## Tuning the Fermi velocity of Fe2CoPd (P4/mmm) by shear strain between [100] and [001]

Fe2CoPd (P4/mmm), Fermi velocity. Want 3.493 ×10⁵ m/s, within 0.005 ×10⁵ m/s. Will scan shear strain between [100] and [001]. PBEsol calculations in VASP. The available settings are 0, +1.5, +3 and +4.5 %. Nothing in between can be run.

First calculation at 0 % gives 3.606 ×10⁵ m/s. The value from the first run was too high. That run was already at an end of the available settings. So the search moves to the one side left. Next is +3 %, with 3.538 ×10⁵ m/s. A line through the last two points hits the target near +5.0 %. Closest option is +4.5 %. Got 3.496 ×10⁵ m/s. That is within the tolerance. We stop here.